**Finding a crystal with a given band gap among crystals of space group P1**

Using PBEsol in VASP 6.6.1, we calculate the band gap of 12 crystals of space group P1 one at a time until we find one that reaches 3.6 eV within 0.1 eV.

Earlier calculations provide the volume per atom for each of the candidates, and we collect these values in the table that follows.

<table>
<tr><th>candidate</th><th>volume per atom (Å³)</th></tr>
<tr><td>Na2CaZrO4</td><td>12.9</td></tr>
<tr><td>Cs3P2Br4Cl5</td><td>30.5</td></tr>
<tr><td>ZrNb2Si3O12</td><td>15.8</td></tr>
<tr><td>ScAl6GaN8</td><td>11.0</td></tr>
<tr><td>AlAgSiTe3Se</td><td>28.2</td></tr>
<tr><td>HfSi2Ge2SnN8</td><td>11.7</td></tr>
<tr><td>Fe4Sb3AsS4</td><td>15.5</td></tr>
<tr><td>Pd4TeSe4S3</td><td>20.9</td></tr>
<tr><td>HfSi2GeO8</td><td>10.0</td></tr>
<tr><td>ZrHfV2S8</td><td>17.4</td></tr>
<tr><td>Hf3Si6Ge3N16</td><td>12.3</td></tr>
<tr><td>Al3InB2N6</td><td>9.3</td></tr>
</table>

For crystals of space group P1, earlier results suggest that the volume per atom and the band gap tend to move in opposite directions: a larger volume per atom mostly comes with a smaller band gap. This helps us choose among the candidates. Our first choice is HfSi2GeO8, for which we obtain 3.9 eV. As the last result is too high, we pick HfSi2Ge2SnN8, whose volume per atom of 11.7 Å³ is larger, and find 1.5 eV. The straight line through the two most recent results reaches the target at a volume per atom of about 10.2 Å³. Choosing the nearest remaining crystal, ScAl6GaN8 with 11.0 Å³, we find 3.6 eV. That falls within the tolerance, so the search ends here with this crystal after three runs.